Target: a basal-plane lattice thermal conductivity at 300 K of 6.3 W/(m K) for ZnF2 (rutile), within 0.1 W/(m K). Variable: biaxial strain in the (001) plane. Method: PBEsol in VASP. The available settings are limited to 0, +1, +2 and +3 %.

The search begins at 0 %, with a result of 6.6 W/(m K). Run one sat at the edge of the available settings and came out too high. With one side left to search, +2 % is next. Result: 5.8 W/(m K). From a straight line through the two latest results, the target is expected near +0.7 %. At +1 %, the nearest setting available, the result is 6.3 W/(m K). The target was 6.3 W/(m K). This result is within tolerance, and the search stops here.